The task is to find the share of Si replaced by Sn that gives Si5GeN8 (Pm) a density of 4.2 g/cm³ within 0.1 g/cm³. Each run is a MACE-MPA-0 calculation in MACE. We can run the calculations at 0, 20, 60, 80 and 100 % and at no other setting.

A first calculation at 100 % returns 5.7 g/cm³.

The first result, taken at the outermost setting, exceeded the target. The search can only move one way from there, so 60 % followed, giving 5.0 g/cm³.

From the last two runs, a linear estimate lands at about 14 %. At 20 %, the closest setting available, the result is 4.2 g/cm³.

That meets the target within the tolerance, and the search ends there.